This entry records a search among 11 crystals of space group P3m1 for one with a band gap of 0.79 eV, to within 0.07 eV. Candidates are calculated one after another using r2SCAN in VASP 6.6.1. The mean atomic mass of each candidate, known beforehand, is given in the table below.

```
candidate      mean atomic mass (u)
MgCd2Hg3S6                       87
Si9Sn7                           68
InCu2Pd2SnBi2                   124
ScAl3N4                          23
MgGeSnS3                         52
Al5In3N8                         37
Al3GaSb2As2                      68
Hg6Te2Se3S                      144
AlIn2Sb2N                        86
GaIn2SbAs2                       95
MgTiN2                           25
```

For crystals of space group P3m1, previous results indicate that the band gap is mostly smaller when the mean atomic mass is higher. This is used to order the candidates.

The first calculation, for Al3GaSb2As2, yielded 0.36 eV. The value lies below the target. The next calculation was for MgGeSnS3, which has a lower mean atomic mass (52 u), and the result was 0.42 eV. Too low. Following the rule of thumb, Al5In3N8 was chosen next for its lower mean atomic mass of 37 u, and it gave 0.76 eV. This identifies the crystal in question, and no further candidates were examined.